### Finding the pressure that gives Sr2HfTiO6 (P4/mmm) a chosen band gap

Goal: a band gap of 3.099 eV for Sr2HfTiO6 (P4/mmm), within 0.010 eV, by choosing the pressure. Method: SCAN, run in VASP. These calculations use structures that were relaxed with PBE. Runs are available only at 0, 5, 10, 15 and 20 GPa.

The search starts at 0 GPa, which gives 2.814 eV. The first run used an extreme setting. Its value is too low. Only settings on one side remain. The next run uses 10 GPa. It gives 2.978 eV. Right direction, not yet far enough. The run at 15 GPa yields 3.046 eV. Draw a straight line through the last two results. It meets the target near 18.9 GPa. We run the nearest setting, 20 GPa, and get 3.105 eV. The target was 3.099 eV. This result lies within the tolerance, so we stop after four runs.

The runs above are summarized in the table below. They appear in the order in which they were made.

| pressure (GPa) | band gap (eV) |
|---|---|
| 0 | 2.814 |
| 10 | 2.978 |
| 15 | 3.046 |
| 20 | 3.105 |